The onset of strong absorption across crystals that contain titanium and the choice of a candidate

The task is to identify, among 8 crystals that contain titanium, a crystal whose onset of strong absorption equals 4.148 eV within 0.020 eV. Calculations are performed with HSE06 in VASP for one candidate at a time.

The table below gives, for each candidate, the minimum direct gap obtained in earlier calculations.

```
candidate                  minimum direct gap (eV)
BaTiO3 (P4mm)                                 3.83
TiGeO3 (cubic perovskite)                     3.17
Ba2HfTiO6 (P4/mmm)                            3.45
Ba2HfTiO6 (Fm-3m)                             4.00
PbTiO3 (P4mm)                                 3.98
SrTiO3 (cubic perovskite)                     3.70
TiGeO4 (I-4)                                  6.35
TiO2 (I4_1/amd)                               4.03
```

Since earlier results for crystals that contain titanium show a higher onset of strong absorption mostly accompanying a larger minimum direct gap, this relation serves as a guide in the search.

For BaTiO3, with which the search opens, the result is 4.395 eV.

Because the last result is too high, we move to Ba2HfTiO6 (P4/mmm), whose minimum direct gap of 3.45 eV is smaller. The calculation yields 4.639 eV.

Contrary to the guiding rule, Ba2HfTiO6 (P4/mmm) moved the result away from the target, indicating that more than the minimum direct gap is involved. We continue with the remaining candidates. Since the result lies above the target, we turn to a crystal with a smaller minimum direct gap, namely TiGeO3 at 3.17 eV. It gives 4.160 eV.

This crystal thus meets the target within the tolerance, which concludes the search after three runs.